For ZrHf2TiO8 (Cm), the pressure is varied until the density is 6.606 g/cm³ within 0.010 g/cm³. Each run is a PBEsol calculation in CP2K. Possible settings: 0, 2, 4 and 8 GPa only.

The first run, at 0 GPa, gives 6.536 g/cm³. Pressure raises the density. With the current value too low, that points to 4 GPa, which gives 6.672 g/cm³. The last two runs give a linear estimate of about 2.1 GPa. Nearest available: 2 GPa, with 6.605 g/cm³. The search ends with this run, as the result lies within the tolerance.